Which of 9 crystals of space group Pmm2 that contain oxygen has a volume per atom of 13.14 Å³, within 0.20 Å³? The volume per atom is calculated with PBEsol in VASP, one candidate at a time. Already known for all candidates is the mean atomic mass:

```
candidate   mean atomic mass (u)
InCuSn2O6                     51
RbYTeO                        79
Ca2HfSnO6                     47
AlCuSn2O6                     42
BaCaNb2O6                     46
TlW2BiO6                      88
GaCuSn2O6                     47
TiPbSO2                       64
ZrTi2Pb3O9                    64
```

Among crystals of space group Pmm2 that contain oxygen, those with a higher mean atomic mass have mostly had a larger volume per atom in earlier results, and the choice of candidates follows this.

1. RbYTeO comes first and gives 32.61 Å³.
2. This is too high, so a crystal with a lower mean atomic mass comes next: AlCuSn2O6, with 42 u. It gives 11.61 Å³.
3. A straight line through the last two points calls for a mean atomic mass of about 45 u. BaCaNb2O6, whose mean atomic mass is 46 u, comes nearest and gives 13.13 Å³.

This crystal meets the target 13.14 Å³ within the tolerance and ends the search after three runs.